A target Debye temperature among crystals that contain iron

Which of 11 crystals that contain iron has a Debye temperature of 497.6 K, within 7.0 K? The Debye temperature is calculated for one candidate at a time with PET-OMat-S in UPET.

For every candidate, the mean atomic mass is already known. It is listed in the table below.

| candidate | mean atomic mass (u) |
|---|---|
| Fe9Pt2Ge (Cmmm) | 80.4 |
| MnFeCoPd (Pmmm) | 69.0 |
| MnFe2Co3Ni6 (Pmm2) | 58.0 |
| Fe2Co7Pd (P3m1) | 63.1 |
| Mn4FeCo3 (P4/mmm) | 56.5 |
| MnFeRh2 (Heusler) | 79.2 |
| FeCo2Sn (Heusler) | 73.1 |
| FeCoPt2 (Cmmm) | 126.2 |
| MnFeCo2Ni2Pt2 (Pmmm) | 92.0 |
| VAl2Fe4W (P4/mmm) | 64.0 |
| BaTiFe2O6 (R3) | 39.3 |

The choice is guided by earlier results for crystals that contain iron. In these, the crystals with a higher mean atomic mass mostly have a lower Debye temperature. The first candidate is MnFeRh2. Its Debye temperature comes out as 410.5 K. This is too low, so the next candidate should have a lower mean atomic mass. We take Mn4FeCo3, whose mean atomic mass is 56.5 u. It gives 502.3 K. This matches the target of 497.6 K within the tolerance, so this crystal is the one we are looking for.